# GaIn3O6 (Pm) and the strain along [100] under uniaxial stress needed for a target minimum direct gap

This search asks which strain along [100] under uniaxial stress gives GaIn3O6 (Pm) a minimum direct gap of 1.020 eV, to within 0.005 eV. Each step is a PBEsol calculation in VASP. Each candidate setting must come from this list: 0, +1, +2 and +3 %.

The first run, at 0 %, gives 1.080 eV. No setting lies past the first one, and that first run gives a value that is too high. The search therefore turns to the remaining side and tries +1 %, which produces 1.052 eV. A linear estimate from the last two results points to about +2.1 %. We run the closest setting, +2 %, and get 1.021 eV. The value falls inside the tolerance around the target, which ends the search after three runs.

The following table collects each calculation from the text, in the sequence in which it ran.

| strain (%) | minimum direct gap (eV) |
|---|---|
| 0 | 1.080 |
| 1 | 1.052 |
| 2 | 1.021 |